Selection of a crystal by substitution energy from point defects in crystals that contain aluminium

Which of 13 point defects in crystals that contain aluminium has a substitution energy of 2.21 eV, within 0.10 eV? We calculated the substitution energy with PBE in VASP, one candidate at a time. The following table gives the distance to the site's neighbours of the candidates, taken from earlier calculations.

```
candidate   crystal structure                                                                 defect  mean distance to neighbours (Å)
Al6CoAg3                 P3m1                                             Cd-doped, cell of 30 atoms                            2.592
Al2Ga2P3N                  C2                                             Ge-doped, cell of 32 atoms                            2.406
GaAl3As4                 P2/m                                             Si-doped, cell of 32 atoms                            2.611
AlGaBiSb                 P3m1  Zn-doped, +0.75% biaxial strain in the (0001) plane, cell of 36 atoms                            2.713
GaAlP2                    R3m                                             Ni-doped, cell of 28 atoms                            2.264
Zr10Al3Sb3              P-62m                                             Zn-doped, cell of 32 atoms                            3.040
AlBi3O6                    R3                                             Ge-doped, cell of 30 atoms                            2.333
Li2AlInS4                 I-4                                             Ga-doped, cell of 32 atoms                            2.318
Al2GaInP4                  Pm                                             Hg-doped, cell of 32 atoms                            2.526
MgZnAl4O8                  Cm                                             In-doped, cell of 28 atoms                            2.195
Al3GaSb4                  R3m                                             In-doped, cell of 32 atoms                            2.815
AlBN2                     R3m                                              C-doped, cell of 32 atoms                            1.796
Al3InO6                    R3                                             Si-doped, cell of 40 atoms                            1.830
```

Among point defects in crystals that contain aluminium, a larger distance to the site's neighbours has mostly been found together with a lower substitution energy in earlier results, and the selection of candidates was guided accordingly.

The first candidate, Zn-doped AlGaBiSb, gives a substitution energy of 0.28 eV. With the value below the target, the search moved to In-doped MgZnAl4O8, a crystal with a smaller distance to the site's neighbours (2.195 Å), which gives 3.14 eV. A straight line through the two most recent results meets the target at a distance to the site's neighbours near 2.363 Å. The nearest remaining candidate, Ge-doped AlBi3O6 with 2.333 Å, gives 1.02 eV. Fitting a straight line to the last two points, the target corresponds to a distance to the site's neighbours near 2.256 Å. Ni-doped GaAlP2, at 2.264 Å, is the nearest candidate left and yields 2.27 eV. With the tolerance met, this crystal is identified as the one sought.